### Which strain along [100] under uniaxial stress gives the volume per atom we want for WAs2 (C2/m)

For WAs2 (C2/m) we search for the strain along [100] under uniaxial stress that gives a volume per atom of 17.49 Å³ within 0.02 Å³. Each run is a PET-OMat-S calculation in UPET 0.3.1. The setup allows runs at -1.5, 0, +1.5 and +3 % and at nothing in between.

The first run, at +3 %, gives 17.60 Å³. Our last value was too high, and since stretching a crystal usually gives it more volume, we know where to look next. The run at 0 % gives 17.37 Å³. A straight line through the last two runs reaches the target at about +1.6 %. The nearest setting we can use is +1.5 %, and it gives 17.48 Å³. That meets the target of 17.49 Å³ within the tolerance, so no further runs are needed.